At what biaxial strain in the (111) plane does the volume per atom of Mo (bcc) reach 15.424 Å³, to within 0.020 Å³? We answer this with calculations using r2SCAN in GPAW. Calculations are possible at -2.25, -1.5, -0.75 and 0 %, but not at any setting in between.

The first calculation is made at 0 % and gives 15.667 Å³.

The value so far is too high. Since stretching a crystal usually gives it more volume, the next setting should be -0.75 %, which gives 15.542 Å³.

A straight line through the last two runs reaches the target at about -1.46 %. The nearest available setting is -1.5 %, which gives 15.436 Å³.

This result is close enough to the target, so no further runs are needed.